We have 13 crystals of four elements. We want one whose Debye temperature is 473.34 K, give or take 10.00 K. Candidates are calculated one by one with MACE-MPA-0 in MACE. Earlier calculations give the volume per atom of each candidate. They are listed below.

| candidate | volume per atom (Å³) |
|---|---|
| LiMgPdSn (F-43m) | 17.25 |
| Fe2CoNi4Pd (C2/m) | 11.89 |
| LiGaPb2O6 (P-31m) | 12.36 |
| ScInB2O6 (R-3) | 10.61 |
| YPbPTe (P4/mmm) | 28.93 |
| ScIn3Cu4O8 (C2/m) | 14.07 |
| HfTi2TaO8 (Pm) | 11.65 |
| YScBi2O6 (R3) | 15.22 |
| Zn3CdHg2Se6 (Cm) | 27.06 |
| Ba2ZnHgO4 (P4/mmm) | 19.40 |
| MgZnW2O8 (P2) | 11.56 |
| Al4CoPtRh2 (P4/mmm) | 13.34 |
| Y3Sc2In3O12 (R3) | 13.53 |

Among crystals of four elements, a larger volume per atom mostly goes with a lower Debye temperature. We use this to choose the next candidate. The first candidate is HfTi2TaO8. Its Debye temperature comes out at 495.72 K. That is too high. So we pick a crystal with a larger volume per atom: LiGaPb2O6, whose volume per atom is 12.36 Å³. It gives 378.67 K. The result is below the target. We move to Fe2CoNi4Pd, with a smaller volume per atom of 11.89 Å³. Its result is 474.30 K. The search ends here. This crystal is the one.